In this example we wanted to know at which biaxial strain in the (0001) plane the minimum direct gap of MoSeS (P6_3mc) reached 1.42 eV, within 0.01 eV. We answered this with rev-vdW-DF2 calculations in CP2K 2026.2. We could only run calculations at 0, +0.8, +1.6 and +2.4 %, so we limited the search to these settings.

We began with a run at 0 %, which gave 1.53 eV. We had started at one end of the range, and the result there was already too high. Because no setting lay further out on that side, the search could only continue in the other direction. The next run used +1.6 % and returned 1.38 eV. We drew a straight line through the last two results. It crossed the target at about +1.17 %, so we ran the nearest available setting, +0.8 %, and got 1.45 eV. No available setting gave a value within the tolerance. The target of 1.42 eV was between the results for +0.8 % and +1.6 %, and since these two were neighbours, there was nothing left to test between them. We recorded +0.8 % as the closest, with 1.45 eV, and noted that a straight line between the two results crossed the target at about +1.14 %.